The aim here is to find the thickness of a film with (110) faces at which the work function of AlCo (CsCl type) comes to 4.858 eV, within 0.002 eV. Each step is a PBE calculation run in VASP 6.6.1. Calculations are available only at 4, 10.1, 16.2 and 22.2 Å, so the answer has to be one of these settings.

The first run, at 16.2 Å, gives 4.864 eV. We are above the target, but one result is not enough to fix the direction. A run at 10.1 Å gives 4.859 eV. We have thus reached 4.858 eV within the tolerance, and the search finishes here.